Finding a target ionisation energy among films with (010) faces

We search among 12 films with (010) faces for one with an ionisation energy of 8.14 eV. A difference of 0.10 eV is allowed. Each candidate is calculated in turn with MS2 in VASP. Before these calculations, all structures had been relaxed with r2SCAN.

The table shows the band gap for each candidate. These values come from earlier calculations.

| candidate | crystal structure | film | band gap (eV) |
|---|---|---|---|
| AlIn2SbAs2(010) | Imm2 | 8.6 Å | 0.824 |
| GeSnSb2Te5(010) | Cm | 12.4 Å | 0.573 |
| SiGeO4(010) | Cmmm | 6.1 Å | 2.977 |
| Tl3AsSe2S(010) | Cm | 14.4 Å | 1.225 |
| ZnWO4(010) | P2/c | 11.4 Å | 3.121 |
| Al4Sb2AsP(010) | Cm | 10.4 Å | 0.783 |
| NaNO2(010) | Imm2 | 13.5 Å | 2.387 |
| NaMoO3F(010) | P2_1/m | 7.4 Å | 3.412 |
| TaVO5(010) | P2_1/m | 9.3 Å | 1.385 |
| Zn2SnO4(010) | Pbam | 14.6 Å | 1.545 |
| Al4AsP3(010) | Cm | 9.8 Å | 1.333 |
| Ca2PbO4(010) | Pbam | 14.6 Å | 1.760 |

We choose the next candidate with a rule from earlier results. For films with (010) faces, the ionisation energy is mostly higher when the band gap is larger. The search begins with NaMoO3F(010), which gives 8.31 eV. This is too high. So we pick a crystal with a smaller band gap: SiGeO4(010), with 2.977 eV. It gives 8.20 eV. With this crystal the search is complete.